### Tuning the ionisation energy of MoO3 (single layer) by biaxial strain in its plane

The question is which biaxial strain in its plane brings the ionisation energy of MoO3 (single layer) to 9.50 eV, within 0.01 eV. It is answered by HSE06 calculations carried out with VASP. Before the calculations, the structures were relaxed using PBEsol. Runs are available at -1.5, -0.75, 0, +0.75 and +1.5 % and at no intermediate or further settings.

The first run, at 0 %, gives 9.55 eV. This is too high. Since one run does not show which direction to go, a second run is made at +1.5 %. It gives 9.65 eV. A straight line through the last two runs reaches the target at about -0.75 %. The nearest available setting is -0.75 %, which gives 9.50 eV. The result is within the tolerance, which ends the search. In total, three runs were needed.

The following table gives every run described above, in the order performed.

```
strain (%),ionisation energy (eV)
0,9.55
1.5,9.65
-0.75,9.50
```